We want the strain along [11-20] under uniaxial stress at which AlMo4C3 (P6_3/mmc) has a volume per atom of 11.838 Å³, to within 0.010 Å³. The runs below use PET-OMAD-S in UPET 0.3.1. Only the settings -3, -1.5, 0, +1.5 and +3 % can be used here, so any value in between has to be judged from these runs.

We start at 0 %. This gives 11.712 Å³.

The current value is too low, and stretching a crystal usually gives it more volume. This points to +3 % as the next setting. The run gives 11.843 Å³.

That result is close enough to the target, and the search ends.

An interpolation between the runs places an exact 11.838 Å³ at about +2.89 %.